The aim is to find the pressure giving Ta2C (CdI2 type) a mean nearest-neighbour distance of 2.171 Å, accurate to 0.001 Å. Each run is an r2SCAN calculation in the unnamed code. The runs are restricted to 0, 3, 6 and 9 GPa. No other settings can be used.

We start at 6 GPa, which gives 2.177 Å. So far the result is too high, and we know that pressure usually brings the atoms closer together. That points to 9 GPa as the next setting. It gives 2.171 Å. This meets the target of 2.171 Å within the tolerance, so no further runs are needed.